This record asks which of 12 crystals of space group P-6m2 has a maximum zone-centre phonon frequency without LO shift of 716.1 cm⁻¹, to within 20.0 cm⁻¹. The maximum zone-centre phonon frequency without LO shift is calculated for one candidate at a time with PET-MAD-S 1.6 in UPET 0.3.1.

The table below lists the volume per atom of each candidate, taken from earlier calculations.

```
candidate  volume per atom (Å³)
Ag2SnBi                   23.58
Hf6AlSiC4                 14.81
HfGaN2F                   11.99
Cd3BiAs2P                 30.10
NbVRuC                    12.57
Mg3BiAs2P                 29.49
HfNbCN                    13.48
Nb3VC2N2                  12.29
W2SiC                     12.50
TaNbP2                    15.84
Ba3SeS2                   34.12
Y2Cl3F3                   17.00
```

For crystals of space group P-6m2, earlier results link a larger volume per atom to a lower maximum zone-centre phonon frequency without LO shift in most cases, so candidates were chosen with this in mind. First candidate: Ba3SeS2, 241.9 cm⁻¹. To bring the value up, a candidate with a smaller volume per atom is needed. Y2Cl3F3, whose volume per atom is 17.00 Å³, gives 394.9 cm⁻¹. The value is below the target, so HfGaN2F is chosen for its smaller volume per atom of 11.99 Å³. Its result is 859.0 cm⁻¹. On a linear estimate the target corresponds to a volume per atom of about 13.53 Å³. Among those left, HfNbCN lies closest with 13.48 Å³. Its result is 636.9 cm⁻¹. Taking the last two results as points on a straight line places the target at a volume per atom near 12.95 Å³. With 12.57 Å³, NbVRuC is the nearest remaining candidate. It gives 635.4 cm⁻¹. Contrary to the rule of thumb, NbVRuC ended up further from the target. Evidently volume per atom is not all that counts. The search goes on. As the result falls short of the target, the next candidate has a smaller volume per atom. Nb3VC2N2 (12.29 Å³) yields 724.3 cm⁻¹. That matches 716.1 cm⁻¹ closely enough, so the search stops after six runs.